# Matching a required ionisation energy among sheets that contain tellurium

Task: find which of 13 sheets that contain tellurium has an ionisation energy of 5.8 eV, within 0.1 eV. Ionisation energy is calculated one candidate at a time with PBE+D3(BJ) in VASP. Earlier calculations give the band gap for each candidate:

| candidate | form | band gap (eV) |
|---|---|---|
| Bi2Te2Se | parallel, Te over Bi | 0.6 |
| Sb2TeSe2 | 3 layers | 0.3 |
| Ga3TeSe2 | 2 layers | 1.2 |
| In8Te2Se5S | single layer | 1.5 |
| Bi4Te5Se | 2 layers | 0.5 |
| MnBiSbTe4 | 2 layers | 0.3 |
| InCuTe2 | 2 layers | 0.4 |
| Sc2Te3 | single layer | 0.4 |
| BiSb3Te4Se2 | 2 layers | 0.4 |
| GaIn5Te3Se3 | single layer | 1.5 |
| Sc4Te3Se3 | single layer | 0.5 |
| PtTe2 | turned 180°, Te over Te | 0.3 |
| Bi2Sb4Te7Se2 | single layer | 0.6 |

Earlier results for sheets that contain tellurium show that those with a larger band gap mostly have a higher ionisation energy. This guides the choice of the next candidate.

Candidate one, Ga3TeSe2, yields 5.2 eV. To raise the value, In8Te2Se5S (band gap 1.5 eV, so larger) is tried: 5.8 eV. That meets the target within the tolerance. This crystal is the one sought, and the search ends here.